Among 9 crystals that contain zinc, which reaches a transverse speed of sound of 2.358 km/s to within 0.040 km/s? Calculations with SevenNet at the SevenNet-0 level, one crystal at a time, decide it. The mean atomic mass is already known for all candidates:

```
candidate   structure  mean atomic mass (u)
ZnCd3TeSe3        R3m                  95.9
ZrZnO3            R-3                  40.9
MgZn6CdS8       P-42m                  49.1
MgZn4O5         I-4m2                  36.6
Zn4CuO5         I-4m2                  40.5
HfZn4SiO8         I-4                  42.6
Zn2TeS           P3m1                  72.6
K2ZnS2O6         R-3m                  27.6
MgZnSeS          P3m1                  50.2
```

Earlier results for crystals that contain zinc show that those with a higher mean atomic mass mostly have a lower transverse speed of sound, which guides the choice.

1. The search begins with HfZn4SiO8, at 2.283 km/s.
2. Below the target, hence Zn4CuO5 next, whose mean atomic mass of 40.5 u is lower. Result: 2.333 km/s.

The target, 2.358 km/s, is met within tolerance, so the search ends with this crystal after two runs.